This section looks for the biaxial strain in the (0001) plane that brings the strain normal to the plane of Na3LiS4 (P-3m1) to 0.8 % within 0.1 %. Each run is a SevenNet-l3i5+D3(BJ) calculation in SevenNet 0.13.0. Runs can only be done at the following settings: -2.4, -1.2, +1.2 and +2.4 %.

Our starting point is +1.2 %, with a result of -0.7 %.

We know that a crystal that is stretched in a plane usually gets thinner across it. With the current value too low, that points towards -2.4 %, and the run there gives 1.6 %.

Drawing a straight line through the last two results, the target lies near -1.1 %. The nearest available setting, -1.2 %, gives 0.8 %.

The result lies within the tolerance, which completes the search.